Runs with PET-OMat-S in UPET are used to determine the pressure at which SnC (P6_3mc) has a lattice parameter a of 3.52 Å, within 0.01 Å. Runs can be carried out at 0, 4, 8, 12 and 16 GPa, and nowhere in between.

A first run at 4 GPa yields 3.56 Å. At this stage the result is too high. It is known that pressure usually shortens the lattice parameters, so the search moved to 8 GPa, which gave 3.52 Å. This meets the target within the tolerance, so the search is complete after two runs.